Among 12 crystals of space group P6_3/mmc that contain boron, the one with an elastic constant C13 of 200.7 GPa is to be found, to within 7.0 GPa. The candidates are calculated one at a time in the unnamed code with PBEsol.

Before the search is started, the known values of formation energy for the candidates are listed, taken from earlier calculations.

| candidate | formation energy (eV/atom) |
|---|---|
| Ti2InB | -0.4083 |
| Sr3BPO3 | -2.3878 |
| Ca3BPO3 | -2.4236 |
| CrB2 | -0.4620 |
| Pb3BPO3 | -1.1185 |
| Zr2RuB | -0.2319 |
| MoB2 | -0.4864 |
| VB2 | -0.6860 |
| Ti2AlB | -0.3627 |
| OsB2 | -0.2323 |
| TaB2 | -0.7111 |
| Ba3BPO3 | -2.3195 |

For crystals of space group P6_3/mmc that contain boron, the formation energy and the elastic constant C13 have mostly risen together in earlier results: a higher formation energy went with a higher elastic constant C13. The next candidate is chosen on this basis. First, Ca3BPO3 is calculated, and a value of 31.8 GPa is found. The result lies below the target. For this reason Ti2InB is taken next, as its formation energy is higher (-0.4083 eV/atom). A value of 54.0 GPa is obtained. The value is too low. The next candidate is therefore OsB2, whose formation energy of -0.2323 eV/atom is higher, and 239.0 GPa is found for it. The value is too high. The next candidate is therefore Ti2AlB, whose formation energy of -0.3627 eV/atom is lower, and 59.2 GPa is found for it. The search ends without a match. From the results obtained so far and the rule used to guide the search, the wanted crystal is expected to have a formation energy between -0.3627 eV/atom and -0.2323 eV/atom, but none of the untried candidates falls in that range. The closest result, 239.0 GPa, was obtained for OsB2.